### Adjusting the thickness of a film with (11-20) faces to set the mean nearest-neighbour distance of AlBPN (P3m1)

For AlBPN (P3m1), the aim was to find the thickness of a film with (11-20) faces at which the mean nearest-neighbour distance came to 1.683 Å, to within 0.002 Å. This was done by calculations with PBEsol, using Quantum ESPRESSO. No settings other than 4.7, 6.3, 7.9 and 9.5 Å could be used for the runs.

The first run, at 9.5 Å, gave 1.714 Å. The first run used the extreme setting at one end of the available range, and its value was already too high. Only settings on one side of it could therefore bring the value down, and the next run used 7.9 Å, which gave 1.706 Å. The previous step had fallen short of the target while going in the right direction, so 6.3 Å was taken next. It gave 1.692 Å. The value had moved the right way but not far enough. The next run was made further along, at 4.7 Å, and gave 1.682 Å. This lay within the tolerance of the target, and the search ended there after four runs.